## The work function of films that contain gold: a targeted search

The aim is to find, among 13 films that contain gold, a crystal whose work function is 3.46 eV to within 0.06 eV. Candidates were calculated one after another using PBEsol in the unnamed code. The mean nearest-neighbour distance of each candidate is known from earlier calculations and is listed in the table below.

| candidate | crystal structure | film | mean nearest-neighbour distance (Å) |
|---|---|---|---|
| SrZnAu5(100) | I-4m2 | 7.1 Å | 2.7394 |
| AuGe2Sn2(010) | – | 12 Å, Ge at the surface | 2.7449 |
| In3Au2Sn(10-11) | R-3m | 4.0 Å | 2.7757 |
| Ag8Au(110) | I4/mmm | 6.1 Å | 2.8363 |
| Hf2Au(110) | I4/mmm | 6.8 Å | 2.8547 |
| CoAuSi2(100) | Pmn2_1 | 3.5 Å | 2.2173 |
| CuAu3(311) | Cu3Au type | 6.0 Å | 2.6438 |
| CuAuPdSn2(11-20) | P3m1 | 4.4 Å | 2.6602 |
| In3Ag5Au(110) | – | 12 Å, In at the surface | 2.8686 |
| La3InCu6Au2(110) | – | 7 Å, Au at the surface | 2.7330 |
| AuPd2Te6(10-10) | P-31m | 12.3 Å | 2.6345 |
| In2CuAu3(110) | P4mm | 5.0 Å | 2.7630 |
| Ni3Au2(10-11) | R-3m | 7.0 Å | 2.4631 |

For films that contain gold, earlier results indicate that the work function is mostly smaller where the mean nearest-neighbour distance is larger. The choice of candidates follows this tendency.

The value obtained for La3InCu6Au2(110), the starting candidate, is 3.11 eV. To raise the result, a candidate with a smaller mean nearest-neighbour distance is needed. AuPd2Te6(10-10), at 2.6345 Å, gives 4.88 eV. As the result exceeds the target, the search moves to a larger mean nearest-neighbour distance. The next candidate, CuAuPdSn2(11-20) (2.6602 Å), yields 4.49 eV. With three runs completed, the search is closed without a result. The wanted crystal is expected to have a mean nearest-neighbour distance somewhere between 2.6602 Å and 2.7330 Å, according to the results and the rule followed throughout, and no untried candidate meets this condition. The closest value was 3.11 eV, found for La3InCu6Au2(110).